The question here is at which biaxial strain in the (001) plane the minimum direct gap of SrZrO3 (Pnma) reaches 3.693 eV, within 0.010 eV. I answered it with PBE calculations in CP2K. The structures used here come from an earlier relaxation with PBEsol. We were limited to runs at 0, +0.75, +1.5 and +2.25 %.

The search begins at 0 %. Here the result is 3.823 eV. A value above the target at the end of the range leaves only one direction open. The run with +1.5 % comes next and gives 3.697 eV. This is within the tolerance. The search is complete.